Question: at what pressure does the minimum direct gap of KHf2BiO6 (Amm2) reach 4.011 eV, within 0.010 eV? I answered this with PBEsol calculations in CP2K 2026.2. The setting can only take the values 0, 5, 10 and 15 GPa.

At 0 GPa the result is 3.824 eV.

Too low at the extreme setting means the remaining settings are all on one side. The next run uses 10 GPa and returns 3.953 eV.

A straight-line estimate through the last two runs gives about 14.5 GPa. Running the nearest setting, 15 GPa, yields 4.016 eV.

This meets the target within the tolerance. Total: three runs.

All runs described above, in the order they were made:

| pressure (GPa) | minimum direct gap (eV) |
|---|---|
| 0 | 3.824 |
| 10 | 3.953 |
| 15 | 4.016 |